At what biaxial strain in the (100) plane does the volume per atom of Cr2AlB2 (Cmmm) come to 9.314 Å³, within 0.010 Å³? To answer this, we carried out PBEsol calculations with VASP. Only the settings -1, -0.5, 0, +0.5 and +1 % are accessible in these calculations.

The first run, at 0 %, gives 9.242 Å³. Our value is too low. We know that stretching a crystal usually gives it more volume, so the next setting to try is +1 %, and it yields 9.388 Å³. Fitting a straight line to the last two points gives an estimate of about +0.49 %. The next run is at the nearest available setting, +0.5 %, and gives 9.315 Å³. This is within the tolerance of the target, and the search ends here.